### Dependence of the in-plane stress of IrMo3 (Pm-3n) on biaxial strain in the (110) plane

Calculations with r2SCAN in VASP serve to find the biaxial strain in the (110) plane that brings the in-plane stress of IrMo3 (Pm-3n) to -3.7 GPa, to within 0.7 GPa. Calculations are available only at -1.5, -0.75, +0.75 and +1.5 %, so the answer must be chosen from these settings.

The first run, at -1.5 %, gives -6.9 GPa.

Because more stretching needs more tensile stress, a value that is too low calls for a move to -0.75 %. That setting gives -3.4 GPa.

The result is within the tolerance, which ends the search after two runs.

By interpolation, a value of precisely -3.7 GPa is expected near -0.814 %.